Our search covers 16 crystals of two elements. The target is a volume per atom of 13.5 Å³ with a tolerance of 0.9 Å³. Each step is one calculation with PBE+D3(BJ) in VASP. We start from what is known. The following table lists the mean atomic mass of each candidate.

```json
[
  {"candidate": "InSb3", "structure": "P4bm", "mean atomic mass (u)": 120.03},
  {"candidate": "CaB6", "structure": "Pm-3m", "mean atomic mass (u)": 14.99},
  {"candidate": "TlI", "structure": "CsCl type", "mean atomic mass (u)": 165.64},
  {"candidate": "AlCo", "structure": "CsCl type", "mean atomic mass (u)": 42.96},
  {"candidate": "CdS", "structure": "rock salt", "mean atomic mass (u)": 72.23},
  {"candidate": "CoO", "structure": "R3m", "mean atomic mass (u)": 37.47},
  {"candidate": "SnO", "structure": "Pmmn", "mean atomic mass (u)": 67.35},
  {"candidate": "H4C5", "structure": "P2_1/c", "mean atomic mass (u)": 7.12},
  {"candidate": "C4N", "structure": "Pm-3m", "mean atomic mass (u)": 12.41},
  {"candidate": "MnO", "structure": "wurtzite", "mean atomic mass (u)": 35.47},
  {"candidate": "PN", "structure": "P4/mmm", "mean atomic mass (u)": 22.49},
  {"candidate": "SnSe2", "structure": "CdI2 type", "mean atomic mass (u)": 92.22},
  {"candidate": "MoS2", "structure": "P-3m1", "mean atomic mass (u)": 53.36},
  {"candidate": "FeI2", "structure": "CdI2 type", "mean atomic mass (u)": 103.21},
  {"candidate": "La3Te4", "structure": "I-43d", "mean atomic mass (u)": 132.45},
  {"candidate": "HBr", "structure": "Cmc2_1", "mean atomic mass (u)": 40.46}
]
```

In earlier results for crystals of two elements, crystals with a higher mean atomic mass mostly show a larger volume per atom. The choice of candidate follows this trend.

First in line is CdS. The calculated volume per atom is 20.0 Å³.

That is too high, so next we pick a crystal with a lower mean atomic mass: HBr, at 40.46 u. It gives 22.4 Å³.

The rule of thumb fails for HBr. Its result lies further from the target, so the mean atomic mass does not tell the whole story. We go on. We are above the target, so the next crystal should have a lower mean atomic mass. H4C5 fits, with 7.12 u, and gives 9.4 Å³.

A straight line through the last two results puts the target at a mean atomic mass of about 17.63 u. Of the crystals left, CaB6 comes nearest, with 14.99 u. It gives 10.0 Å³.

We are below the target, so the next crystal should have a higher mean atomic mass. MnO fits, with 35.47 u, and gives 13.5 Å³.

That value is near enough to the target, and we stop here with this crystal.